**Biaxial strain in the (001) plane required for a target mean nearest-neighbour distance in ZrTi2VC4 (Pmmm)**

The aim is to find the biaxial strain in the (001) plane at which ZrTi2VC4 (Pmmm) has a mean nearest-neighbour distance of 2.1423 Å, to within 0.0020 Å. Calculations were performed with PBE using GPAW. The search is restricted to the computed settings, namely -3.6, -2.4, -1.2 and 0 %.

At 0 %, the initial calculation yields 2.1547 Å.

As stretching a crystal usually moves its atoms apart, and the value obtained so far was too high, the search continued with -1.2 %. The result was 2.1420 Å.

The result is close enough to 2.1423 Å, so no further runs are needed. The search took two runs.